Target mean nearest-neighbour distance among crystals of space group I-42m that contain oxygen

Task: find which of 14 crystals of space group I-42m that contain oxygen has a mean nearest-neighbour distance of 1.9802 Å, within 0.0100 Å. The mean nearest-neighbour distance is calculated for one candidate at a time with rigid-ion Morse in LAMMPS.

Known mean atomic mass for all candidates:

```
candidate	mean atomic mass (u)
SrMgTi2O6	30.37
SrZrAl2O6	32.88
BaAl2SnO6	40.60
Ba6SiGeO10	60.26
Zr3TiO8	37.46
BaCaZr2O6	45.59
CaLi2SiO4	18.25
SrCaSn2O6	46.11
BaSrZr2O6	50.34
CaLi2GeO4	23.82
MgZn3O4	35.56
BaZrAl2O6	37.85
SrSc2ZrO6	36.48
GeSn3O8	46.40
```

Among crystals of space group I-42m that contain oxygen, earlier results show that a higher mean atomic mass mostly goes with a larger mean nearest-neighbour distance. This guides the choice of candidates. Starting with BaAl2SnO6, the result is 2.0176 Å. This is too high, so the next candidate has a lower mean atomic mass: Zr3TiO8, with 37.46 u. It gives 1.9871 Å. With this crystal the target 1.9802 Å is met, and the search ends after two runs.